This part of the report searches for the strain along [100] under uniaxial stress that gives MnFeNi2P2 (Pmn2_1) a mean nearest-neighbour distance of 2.2160 Å, within 0.0006 Å, based on calculations with PET-OMat-S in UPET. Only the settings -2, -1, 0, +1 and +2 % were available for the runs.

Starting at +1 %, the calculation returns 2.2181 Å. The result is above the target, but with only one run it is not clear in which direction to change the setting, so I ran a second calculation at 0 %, giving 2.2211 Å.

Drawing a straight line through the last two results, the target would be reached at about +1.7 %. The closest setting available is +2 %, and it gives 2.2156 Å. This is close enough to the target of 2.2160 Å, so the search ended after three runs.

The table below lists all of the runs described above, in the order in which they were carried out.

\begin{tabular}{lr}
\hline
strain (\%) & mean nearest-neighbour distance (Å) \\
\hline
1 & 2.2181 \\
0 & 2.2211 \\
2 & 2.2156 \\
\hline
\end{tabular}